This search determines the thickness of a film with (001) faces that brings the minimum direct gap of Na2S (Pnma) to 1.869 eV, within 0.005 eV. Calculations use PBE+D4 and are performed in CP2K 2026.2. The geometries are those obtained from an earlier relaxation with PBEsol. Runs are available only at the following settings: 4.2, 8.3, 12.5 and 16.6 Å.

Run 1, at 8.3 Å: 1.841 eV.

This is below the target. One run does not show in which direction to move, so a second run is made at 4.2 Å. It gives 1.621 eV.

Reversing direction, the run at 12.5 Å gives 1.869 eV.

This value lies within the tolerance around the target of 1.869 eV, so the search stops here.